The aim is to find the pressure at which the mean nearest-neighbour distance of CoNi2PdSi8 (Cm) comes to 2.3105 Å, within 0.0010 Å, using PBEsol calculations in SIESTA. Calculations can be carried out only at the following settings: 0, 1.5, 3 and 6 GPa.

At 1.5 GPa, the first run gives 2.3185 Å. Because pressure usually brings the atoms closer together, a value that is too high indicates which side to search next. The choice is 3 GPa, giving 2.3111 Å. This meets the target of 2.3105 Å within the tolerance, and no further runs are needed after two runs.